The density is to be calculated, candidate by candidate, for 10 crystals of space group P-42m that contain oxygen until one matches 7.98 g/cm³ within 0.10 g/cm³. All runs use SevenNet-0 in SevenNet. Each candidate's mean atomic mass, known in advance, is given in the table.

| candidate | mean atomic mass (u) |
|---|---|
| HfGe3O8 | 44 |
| ZrHf2SnO8 | 58 |
| Hf2TiNbO8 | 52 |
| ZrHf2GeO8 | 54 |
| InAgO | 80 |
| NaLaTi4Pb2O12 | 48 |
| CaMgZn2O4 | 32 |
| MgZn2CuO4 | 35 |
| LiAgO | 44 |
| ZrHf3O8 | 63 |

Earlier results for crystals of space group P-42m that contain oxygen show that a higher mean atomic mass mostly goes with a higher density, which guides the choice of candidates.

The first candidate is CaMgZn2O4, with a density of 3.93 g/cm³.

The value is too low. Next comes ZrHf3O8, with a higher mean atomic mass of 63 u, giving 9.17 g/cm³.

This is too high, so a crystal with a lower mean atomic mass follows: ZrHf2GeO8, with 54 u. It gives 8.18 g/cm³.

The last two results, joined by a straight line, point to a mean atomic mass of roughly 52 u. Hf2TiNbO8, with 52 u, is nearest among those left and returns 7.97 g/cm³.

This crystal meets the target of 7.98 g/cm³ within the tolerance, so the search stops here.